# BaSrTi2O6 (R3m): setting the minimum direct gap by biaxial strain in the (0001) plane

For BaSrTi2O6 (R3m), we search for the biaxial strain in the (0001) plane that gives a minimum direct gap of 3.40 eV, with a tolerance of 0.01 eV. The calculations use r2SCANh in VASP 6.6.1. Structure relaxation was done beforehand, using PBEsol. Runs can only be done at the following settings: -2, -1, 0, +1 and +2 %.

The first run, at 0 %, gives 3.35 eV. Since the value is too low and one run gives no direction, we try -2 % next, which gives 3.20 eV.

A linear estimate from the last two runs points to about +0.7 %. We take +1 %, the closest available setting, and get 3.40 eV. That falls within the tolerance, so the search is finished.